## Bulk modulus of C (diamond) as a function of strain along [111] under uniaxial stress

For C (diamond), the strain along [111] under uniaxial stress is adjusted until the calculated bulk modulus lies within 4 GPa of 417 GPa. All runs use PBEsol in Quantum ESPRESSO. Runs can be performed at -2.4, -1.2, 0, +1.2 and +2.4 %, and at no other setting.

The search begins at 0 %, where the value obtained is 450 GPa. Too high. With one point the direction is undetermined, so the next run is at -2.4 %: 485 GPa. A straight line through the two most recent runs puts the target at roughly +2.3 %. The next run uses +2.4 %, the closest possible setting, and yields 414 GPa. This meets the target: at +2.4 % the value is 414 GPa.

The following table lists each run described above, in the order performed.

\begin{tabular}{lr}
\hline
strain (\%) & bulk modulus (GPa) \\
\hline
0 & 450 \\
-2.4 & 485 \\
2.4 & 414 \\
\hline
\end{tabular}